The aim was a volume per atom of 9.58 Å³ for TiC (rock salt), to within 0.01 Å³, by adjusting the pressure. The calculations used LDA in CP2K. The available settings are limited to 0, 2, 4 and 8 GPa, so the answer has to be taken from among these.

At 0 GPa, the calculation gives 9.64 Å³.

At this point the result is too high. It is known that pressure lowers the volume per atom, so the search moves to 2 GPa. This gives 9.58 Å³.

This agrees with 9.58 Å³ within the tolerance, so no further runs are needed.